Among 11 crystals of space group P-43m, the aim is to find a crystal with a shear modulus of 42 GPa, within 3 GPa. The calculations use PET-MAD-S 1.6 in UPET and treat one candidate at a time.

The following table lists the mean nearest-neighbour distance of each candidate, taken from earlier calculations.

```
candidate  mean nearest-neighbour distance (Å)
Al4SbAs3                                2.5024
Ga3InSb4                                2.6903
Ga3BP4                                  2.1602
B4SbAs3                                 2.1131
Si5Sn3                                  2.4749
Zn3CdSe4                                2.4872
Al4PN3                                  1.9918
Cd4Te3Se                                2.7478
Al4SbP3                                 2.4305
Al4As3P                                 2.4197
Ga4SbAs3                                2.4954
```

Since earlier results for crystals of space group P-43m show that those with a larger mean nearest-neighbour distance mostly have a lower shear modulus, the mean nearest-neighbour distance of each candidate offered a guide to where its shear modulus would lie. For the first candidate, Ga4SbAs3, the calculated shear modulus is 38 GPa. The result is too low. Turning to a smaller mean nearest-neighbour distance, the next candidate is Si5Sn3 (2.4749 Å), which gives 36 GPa. For Si5Sn3, the value moved away from the target. The mean nearest-neighbour distance is evidently not the only factor, and the search continues. With the value too low, a candidate with a smaller mean nearest-neighbour distance follows. Al4SbP3, whose mean nearest-neighbour distance is 2.4305 Å, gives 41 GPa. This crystal is the one that was looked for, and the search ends after three runs.